Matching a chosen ionisation energy within a set of films that contain aluminium

Which of these 11 films that contain aluminium reaches an ionisation energy of 5.504 eV, to within 0.080 eV? To find out, we run PBEsol calculations in GPAW 26.7.0, one crystal after another. Each candidate's band gap is known from previous calculations and is listed below.

| candidate | crystal structure | film | band gap (eV) |
|---|---|---|---|
| Al3InBi3As(010) | Cm | 4.4 Å | 1.236 |
| AlTlAsP(11-20) | P3m1 | 10.3 Å | 0.633 |
| AlGa2SbAs2(100) | Pmn2_1 | 8.2 Å | 0.831 |
| ScAlIn2As4(11-20) | P3m1 | 8.4 Å | 1.214 |
| AlGa2Sb3(110) | C222_1 | 11.6 Å | 0.528 |
| Al2SbAs(11-20) | R3m | 4.2 Å | 1.626 |
| Al2Ga4Sb3As3(010) | Cm | 12.5 Å | 0.598 |
| Al2S3(10-10) | R-3c | 5.2 Å | 2.880 |
| AlInO3(100) | C2/m | 18.9 Å | 2.514 |
| AlInP2(100) | P-4m2 | 10.0 Å | 0.821 |
| AlGaInAs3(110) | C222_1 | 11.0 Å | 0.358 |

Previous results for films that contain aluminium show ionisation energy mostly increasing with band gap, so the candidates are chosen with that in mind.

The first candidate is ScAlIn2As4(11-20), and its ionisation energy comes out at 5.207 eV.

Too low, so we pick a candidate with a larger band gap. Al2SbAs(11-20) has 1.626 eV and gives 5.411 eV.

Below target. Going to a larger band gap, we calculate AlInO3(100) (2.514 eV) and get 6.708 eV.

Summary of the search: the results so far, together with the rule that steered it, place the wanted band gap between 1.626 eV and 2.514 eV. None of the candidates left untried falls within those bounds, so the search ends with no match. The closest value came from Al2SbAs(11-20), at 5.411 eV.